## Search for the biaxial strain in the (001) plane that gives ScNbO4 (P2/c) a target in-plane stress

At which biaxial strain in the (001) plane does ScNbO4 (P2/c) have an in-plane stress of -3.44 GPa? A deviation of up to 0.60 GPa is accepted. The search uses rSCAN calculations run in VASP. Calculations can be performed at -2, -1, +1 and +2 % and at no other setting.

The first setting is +2 %. It yields 5.66 GPa. The current value is too high. It is known that more stretching needs more tensile stress. The next setting is chosen on that basis. The run uses -1 %. It gives -3.10 GPa. The target of -3.44 GPa is met within the tolerance. The search stops here.